This brief looks for the pressure at which TiTaSiC (R3m) has a volume per atom of 12.91 Å³, to within 0.02 Å³. The calculations use SevenNet-l3i5 and are run with SevenNet. For reference, the available settings are 0, 1.5, 3, 4.5 and 6 GPa, and no others.

We begin at 4.5 GPa, which gives 13.02 Å³.
The current value is too high. From physics, pressure lowers the volume per atom, so the search steps to 6 GPa. This gives 12.92 Å³.
With this, the target of 12.91 Å³ is reached within the tolerance, and no further runs are needed.